We want the strain along [010] under uniaxial stress at which the maximum atomic spin moment of MnP (Pnma) comes to 1.49 μB, give or take 0.01 μB, and we are finding it with PBE in GPAW. The available settings are -1.5, 0, +1.5 and +3 %, and nothing in between can be run.

We started at −1.5 % and got 1.40 μB. A value that is too low from the very end of the range narrows things down to one side. Our next run therefore used 0 %, and it returned 1.45 μB. Following a straight line through the last two runs, the target should be near +1.2 %. At +1.5 %, the nearest setting available, we get 1.49 μB. That is within the tolerance, so the search ends here after three runs.

The table below lists every run described above, in the order in which it was done.

| strain (%) | max. spin moment of an atom (μB) |
|---|---|
| −1.5 | 1.40 |
| 0 | 1.45 |
| 1.5 | 1.49 |